The question is which of 10 crystals of space group Pnma has a minimum optical phonon frequency of 53.9 cm⁻¹, within 4.0 cm⁻¹. The minimum optical phonon frequency is calculated with r2SCAN in VASP, for one candidate at a time. For each candidate, the mean nearest-neighbour distance is already known from earlier calculations. The following table gives these values.

| candidate | mean nearest-neighbour distance (Å) |
|---|---|
| TaPtSi | 2.472 |
| TlAgTe | 2.997 |
| HfWSi | 2.579 |
| CaF2 | 2.318 |
| ZrMoSi | 2.600 |
| BaI2 | 3.540 |
| ZrPdSi | 2.578 |
| RuSi | 2.438 |
| FeB2 | 1.828 |
| CaMgSi | 2.850 |

Earlier results for crystals of space group Pnma show that those with a larger mean nearest-neighbour distance mostly have a lower minimum optical phonon frequency. This guides the choice.

The first candidate is RuSi. Its minimum optical phonon frequency comes out as 132.0 cm⁻¹.

The value is too high. So the search moves to a larger mean nearest-neighbour distance. The next candidate is TlAgTe (2.997 Å), which gives 21.8 cm⁻¹.

A linear estimate from the last two results places the target near a mean nearest-neighbour distance of 2.834 Å. The closest remaining candidate is CaMgSi (2.850 Å). It gives 125.7 cm⁻¹.

The wanted mean nearest-neighbour distance lies between 2.850 Å and 2.997 Å, judging by the results and the rule that guided the search. No untried candidate falls in this range. The search therefore ends here, after three runs. The closest value was 21.8 cm⁻¹, for TlAgTe.